To find which of 15 crystals that contain bromine has a mean nearest-neighbour distance within 0.06 Å of 3.41 Å, I calculated the candidates in turn with PBE, using SIESTA. For guidance I used the known mean atomic mass of each candidate, given in this table.

| candidate | mean atomic mass (u) |
|---|---|
| CdSbS2Br (C2/m) | 75.6 |
| CaBr2 (fluorite) | 66.6 |
| Cs4BaBr6 (R-3c) | 104.4 |
| Cs2MgTiBr6 (P-3m1) | 81.7 |
| Cs2ScInBr6 (Fm-3m) | 90.5 |
| Na4Br3F (Pm-3m) | 43.8 |
| MnAgBr2 (R3m) | 80.7 |
| Ag2BrF (Pmmn) | 78.7 |
| NaAgBrCl (R3m) | 61.6 |
| CdBiS2Br (C2/m) | 93.1 |
| MnH4BrClO2 (Cm) | 22.9 |
| Cs2IBr (P4/mmm) | 118.2 |
| NaSr2CBr (P4mm) | 58.0 |
| Na2BrClO6 (Cm) | 25.7 |
| Zn2AsBr (R-3m) | 71.4 |

For crystals that contain bromine, previous results suggest that a higher mean atomic mass tends to mean a larger mean nearest-neighbour distance, and I picked candidates accordingly.

I began with Ag2BrF and found a mean nearest-neighbour distance of 2.56 Å.

Too low. Next I took Cs2IBr, whose mean atomic mass is higher (118.2 u), and got 3.85 Å.

Joining the last two results with a straight line, I expected the target at a mean atomic mass of roughly 104.7 u. So I took Cs4BaBr6 (104.4 u) and got 3.40 Å.

So this one fits, and I did not need to look further.